### Finding the pressure that gives GaInS2 (P-6m2) a chosen density

For GaInS2 (P-6m2), the goal is a density of 4.36 g/cm³, with a tolerance of 0.01 g/cm³. The setting to vary is the pressure, and each run is an r2SCAN+D3(BJ)-ATM calculation in the unnamed plane-wave code. The available runs cover 0, 0.5, 1, 1.5 and 2 GPa and nothing in between.

At 0 GPa, the first calculation yields 4.28 g/cm³. The value so far is too low. Since pressure raises the density, the next setting to try is 0.5 GPa, which gives 4.36 g/cm³. This lies close enough to the target to end the search.